### Finding a crystal with a given density among crystals that contain silicon

We are looking for a density of 4.29 g/cm³, within 0.20 g/cm³, among 15 crystals that contain silicon. The density is calculated for one crystal at a time, with LDA in VASP 6.6.1. For every candidate the mean atomic mass is already known. Here it is:

```
candidate	mean atomic mass (u)
TiSi2 (Fddd)	34.7
CoSi (rock salt)	43.5
BaSi2 (CdI2 type)	64.5
TaSi2 (P6_222)	79.0
YNi4Si (Cmmm)	58.6
MnSi (P2_13)	41.5
RuSi (CsCl type)	64.6
NiSi (P2_13)	43.4
YIr2Si2 (I4/mmm)	105.9
Ti3Si (Fm-3m)	42.9
VSi (rock salt)	39.5
NbSi2 (P6_222)	49.7
SiTe (P6/mmm)	77.8
Si3Sn (C2/m)	50.7
NbSi (CsCl type)	60.5
```

Among crystals that contain silicon, a higher mean atomic mass has mostly gone with a higher density in earlier results, which tells us where to look. We start with YIr2Si2, which gives 11.05 g/cm³. Since the result exceeds the target, the next candidate has a lower mean atomic mass. This is Ti3Si (42.9 u), which gives 4.90 g/cm³. From the last two results, a straight line points to a mean atomic mass of about 36.7 u. Among those left, TiSi2 is closest with 34.7 u. The calculation gives 4.26 g/cm³. This crystal fits the target, and the search is done.